Target: a density of 10.88 g/cm³ for TiWGe (P-62m), within 0.03 g/cm³. Variable: pressure. Method: r2SCAN in VASP. The available settings are limited to 0, 3, 6 and 12 GPa.

The search begins at 0 GPa, with a result of 10.72 g/cm³. The value is too low. Since pressure raises the density, the next setting is 3 GPa, which gives 10.88 g/cm³. The target is 10.88 g/cm³, and this result is within tolerance. The search ends after two runs.